You wanted to know at which number of layers SnO (P4/nmm) has an ionisation energy of 4.20 eV, to within 0.03 eV. I ran PBE+D3(BJ) in VASP at several settings to find out. Runs are possible at 1, 2, 3 and 4 layers and at no setting in between.

The first run, at 1 layer, gave 5.40 eV. After the first result came back too high at an end of the range, the search could only go one way. 3 layers was next in line and returned 4.28 eV. The step was in the right direction but too short, so the next run was at 4 layers, giving 4.20 eV. With that, the target of 4.20 eV is met within the tolerance, and the search is done.